**Setting biaxial strain in the (001) plane so that ZrHfO4 (P-4m2) has the wanted minimum direct gap**

HSE06 calculations in VASP 6.6.1 are used to find the biaxial strain in the (001) plane at which ZrHfO4 (P-4m2) has a minimum direct gap of 5.8 eV, to within 0.1 eV. Before the calculations, each structure was relaxed using PBE. Only the settings -1.2, 0, +1.2 and +2.4 % are open for runs.

Starting at +2.4 %, the result is 5.5 eV. The first run used a setting at one end of the available range, and its value came out too low. Only settings on one side remain, so the next run uses 0 %. It gives 6.0 eV.

A straight line through the last two runs reaches the target at about +1.0 %. Nearest available setting: +1.2 %, giving 5.8 eV. This is within the tolerance, so the search ends.